Calculations with PBE, performed in GPAW 26.7.0, are used to determine the thickness of a film with (100) faces at which Cs2Se3 (Cmc2_1) attains a band gap of 1.09 eV, to within 0.03 eV. The set of settings at which calculations were possible is limited to 4.1, 8.1, 12.2 and 16.2 Å.

At 16.2 Å, the initial run yields 0.87 eV. A value that is too low at an extreme setting leaves only one direction open. Accordingly, 12.2 Å was examined next, and it gave 0.90 eV. The value approached the target without reaching it, so the setting is taken further, to 4.1 Å, where the result is 1.42 eV. Since the results at 4.1 Å and 12.2 Å bracket the target, a run is made at 8.1 Å, which lies between them. The value obtained is 1.11 eV. This lies within the tolerance around the target of 1.09 eV, and the search ends after four runs.